# Biaxial strain in the (0001) plane needed for a target minimum direct gap in MgCl2 (CdI2 type)

MgCl2 (CdI2 type): vary biaxial strain in the (0001) plane until the minimum direct gap is 4.929 eV (tolerance 0.010 eV). Calculated with rVV10 using the unnamed code. Runs are available only at 0, +0.5, +1 and +1.5 %.

First run at 0 % gives 5.108 eV.
Result of the first run is above the target. That run already sat at the limit of the range, so the search can only move one way. +0.5 % gives 5.034 eV.
Estimate by straight line: +1.21 %. Next run at +1 %: 4.960 eV.
Still short of the target. Further on at +1.5 % gives 4.887 eV.
Neither +1 % nor +1.5 % gives a value within tolerance, although the target of 4.929 eV lies between the two results and no setting exists between them. +1 % is nearer, at 4.960 eV. Interpolated setting for the target: about +1.21 %.